Our aim is a transverse strain of 0.33 % for Pb6Te5Se (P-3m1), within 0.06 %. The setting to vary is the strain along [11-20] under uniaxial stress, and each run is an r2SCAN calculation in VASP. Runs can be done at -2, -1, +1 and +2 %, but not at any setting in between or beyond.

At -2 %, the first result is 0.63 %. The current result is too high. Given that a crystal that is stretched in one direction usually shrinks across it, the setting +1 % is the sensible next step, and it yields -0.31 %. A straight line through the last two runs reaches the target at about -1.0 %. The nearest available setting is -1 %, which gives 0.31 %. That falls close enough to 0.33 %, and the search is done.

The table below lists every run described above, in the order in which they were made.

| strain (%) | transverse strain (%) |
|---|---|
| -2 | 0.63 |
| 1 | -0.31 |
| -1 | 0.31 |